This section describes a search for the strain along [001] under uniaxial stress that brings the transverse strain of TiWSi2 (Imm2) to 0.148 %, within a tolerance of 0.030 %. All runs used PET-OMat-S in UPET 0.3.1. Only the settings -1, -0.5, +0.5 and +1 % are accessible in these calculations.

We started at +1 %, which gives -0.221 %.

At this point the value is too low. It is known that a crystal that is stretched in one direction usually shrinks across it. Following this, we chose -0.5 %, which gives 0.147 %. With this, the target of 0.148 % is met within the tolerance, and the search is finished after two runs.